## Band gap of Ti2GaCuO6 (R3) as a function of biaxial strain in the (10-10) plane

At which biaxial strain in the (10-10) plane does the band gap of Ti2GaCuO6 (R3) reach 0.922 eV, within 0.006 eV? We answer this with calculations using PBEsol in VASP. The available settings are -3.6, -2.4, -1.2 and 0 %. Values between them cannot be run.

Run 1 is at -1.2 % and gives 0.960 eV. Too high. A single run does not say which way to change the setting, so the next run is at -3.6 %. It gives 0.886 eV.

A linear estimate from the last two runs puts the target near -2.4 %. We use the closest available setting, -2.4 %. It gives 0.922 eV. This is within the tolerance, so the search ends.

The following table summarizes every run above, listed in the sequence in which it was done.

```
strain (%),band gap (eV)
-1.2,0.960
-3.6,0.886
-2.4,0.922
```